## Control of the density of InN (wurtzite) by the pressure

The task is to find the pressure at which InN (wurtzite) has a density of 7.09 g/cm³, within 0.01 g/cm³, using PET-MAD-S 1.6 in UPET 0.3.1. Calculations are available only at the following settings: 0, 1.5, 3 and 4.5 GPa.

The search begins at 3 GPa, with a result of 7.02 g/cm³. The result is too low, and because pressure raises the density, the next setting is 4.5 GPa. It yields 7.09 g/cm³. The value falls inside the tolerance around the target, 7.09 g/cm³, and the search ends.